Screening of crystals of space group P3m1 for a target formation energy

Question: which of 9 crystals of space group P3m1 has a formation energy of -0.47 eV/atom, within 0.04 eV/atom? The formation energy is calculated with rev-vdW-DF2 in Quantum ESPRESSO, one candidate at a time. Earlier calculations give the following values of the volume per atom for the candidates.

```
candidate	volume per atom (Å³)
Nb2Mo2Se7S	20.982
MgGe2SnSe5	23.709
MoSn3Te4Se4	26.793
Si6GeC5	12.278
Zr2W2Te5Se3	25.992
SiGe8C7	13.707
TaGeSnC	19.620
Cu2Ag5Sn5	20.369
Al5Cu2Ag5	15.805
```

For crystals of space group P3m1, earlier results indicate that the formation energy is mostly lower when the volume per atom is larger. This is used to select candidates. Run 1: SiGe8C7, formation energy 0.74 eV/atom. This is too high, so a crystal with a larger volume per atom is next: Zr2W2Te5Se3, with a volume per atom of 25.992 Å³. It gives -0.53 eV/atom. Below target, so the next choice is MgGe2SnSe5, with a smaller volume per atom of 23.709 Å³. It yields -0.45 eV/atom. This is within the tolerance of the target, so this crystal is the one sought.